Which of 11 crystals of two elements has a longitudinal speed of sound of 5.1 km/s, within 0.3 km/s? We calculated the longitudinal speed of sound one candidate at a time with vdW-DF-cx in SIESTA 5.4.2.

The table below lists the volume per atom of each candidate, as known from earlier calculations.

| candidate | structure | volume per atom (Å³) |
|---|---|---|
| ScGa3 | Cu3Au type | 17.05 |
| NbN | rock salt | 10.65 |
| PbTe | rock salt | 34.38 |
| BN | wurtzite | 5.98 |
| ScIn3 | Cu3Au type | 22.48 |
| HfIr3 | Cu3Au type | 15.24 |
| ScAl3 | Cu3Au type | 17.23 |
| LuAu | CsCl type | 21.05 |
| ZnS | P6_3mc | 19.43 |
| SiC | zinc blende | 10.57 |
| InAs | zinc blende | 29.09 |

The choice is guided by earlier results for crystals of two elements, in which a larger volume per atom mostly came with a lower longitudinal speed of sound.

1. We started with PbTe, which gives 3.2 km/s.
2. The value is below the target, and the next candidate therefore has a smaller volume per atom. For ScIn3, with 22.48 Å³, the result is 3.7 km/s.
3. As this falls short of the target, we moved to LuAu, a crystal with a smaller volume per atom (21.05 Å³), which gives 3.6 km/s.
4. With LuAu the value moved the wrong way, so the volume per atom is not the only factor at work, and we carried on with the remaining candidates. Since the result is too low, we chose ScAl3, whose volume per atom is smaller at 17.23 Å³, and obtained 7.8 km/s.
5. A linear estimate from the last two results points to a volume per atom of about 19.69 Å³. Among those left, ZnS (19.43 Å³) is closest, with a result of 5.1 km/s.

The result falls within the tolerance, so this is the crystal the search was looking for.